**Band gap of Si4GeSnN8 (Pm) as a function of biaxial strain in the (001) plane**

Task: find the biaxial strain in the (001) plane at which Si4GeSnN8 (Pm) has a band gap of 2.38 eV, give or take 0.01 eV. Each run uses PBE in VASP. Bear in mind that the runs are limited to 0, +0.8, +1.6 and +2.4 %.

At 0 %, the starting point, the value is 2.66 eV. Starting at an extreme setting gave a value that was too high. Only one direction is now open. The next run uses +1.6 % and returns 2.49 eV. From the last two runs, a linear estimate gives roughly +2.64 %. The closest setting we can use is +2.4 %. There the value is 2.38 eV. This meets the target of 2.38 eV. We stop here.